Among 11 crystals that contain bismuth, one with a mean nearest-neighbour distance of 2.541 Å, within 0.040 Å, is to be found. Candidates are calculated one by one with rev-vdW-DF2 in VASP 6.6.1.

The following table gives the known mean atomic mass of each candidate.

```json
[
  {"candidate": "GeBi2Sb2I2", "structure": "R-3m", "mean atomic mass (u)": 141.13},
  {"candidate": "Ga2GeBi2Te7", "structure": "P-3m1", "mean atomic mass (u)": 126.94},
  {"candidate": "GeBi3SbTe7", "structure": "P3m1", "mean atomic mass (u)": 142.88},
  {"candidate": "FeBiSO2", "structure": "Pmm2", "mean atomic mass (u)": 65.78},
  {"candidate": "BiBr3", "structure": "P2_1/c", "mean atomic mass (u)": 112.17},
  {"candidate": "Ca2TaBiO6", "structure": "Pmm2", "mean atomic mass (u)": 56.61},
  {"candidate": "Ge3Bi2Te4Se2", "structure": "R3m", "mean atomic mass (u)": 118.56},
  {"candidate": "Zn3Bi2S2Cl8", "structure": "C2/m", "mean atomic mass (u)": 64.12},
  {"candidate": "SiPbBi2", "structure": "R3m", "mean atomic mass (u)": 163.31},
  {"candidate": "MnBiO3", "structure": "P4mm", "mean atomic mass (u)": 62.38},
  {"candidate": "FeBi2Se4", "structure": "R-3m", "mean atomic mass (u)": 112.81}
]
```

For crystals that contain bismuth, earlier results suggest that the mean nearest-neighbour distance tends to be larger when the mean atomic mass is higher. We let this guide the search.

We start with SiPbBi2. The calculation gives 2.857 Å.

We are above the target, so we move to GeBi2Sb2I2, with a lower mean atomic mass of 141.13 u. Its result is 3.105 Å.

Contrary to the rule of thumb, GeBi2Sb2I2 takes us further from the target. Other factors besides the mean atomic mass must play a role, and we carry on. Since the value is too high, we look for a lower mean atomic mass. BiBr3, at 112.17 u, gives 2.891 Å.

Drawing a straight line through the last two points, we expect the target near a mean atomic mass of 64.81 u. The closest remaining candidate is Zn3Bi2S2Cl8, at 64.12 u, which yields 2.559 Å.

This crystal meets the requirement, and we stop here after four runs.